## Finding the biaxial strain in the (001) plane that gives TiNb2N3 (C2/m) the wanted mean nearest-neighbour distance

For TiNb2N3 (C2/m), we search for the biaxial strain in the (001) plane that gives a mean nearest-neighbour distance of 2.135 Å within 0.001 Å, calculating each setting with PBE in the unnamed code. Keep in mind that calculations are available only at -3.6, -2.4, -1.2 and 0 %, so the answer has to be one of these settings.

Starting at -3.6 %, we find 2.120 Å.
So far the result is too low. Recall that stretching a crystal usually moves its atoms apart. Following that, we try -1.2 % next and obtain 2.136 Å.
The target is met within the tolerance, and the search is complete.